For HfTiO4 (Cmmm), we seek the biaxial strain in the (001) plane at which the strain normal to the plane comes to -0.76 % within 0.10 %, using SevenNet-l3i5 calculations in SevenNet. Calculations are available only at -1.6, -0.8, +0.8 and +1.6 %, so the answer must be chosen from these settings.

The search begins at -0.8 % with a value of 0.59 %.

It is known that a crystal that is stretched in a plane usually gets thinner across it. The present value is too high, so the search moves to +0.8 % and obtains -0.56 %.

The last step went the right way but not far enough, so the next run goes further, to +1.6 %. It gives -1.09 %.

The search ends without a match. Neighbouring settings +0.8 % and +1.6 % give results on either side of -0.76 %, neither within the tolerance. Of the two, +0.8 % comes closest with -0.56 %. Interpolating linearly between them gives about +1.10 % for the target.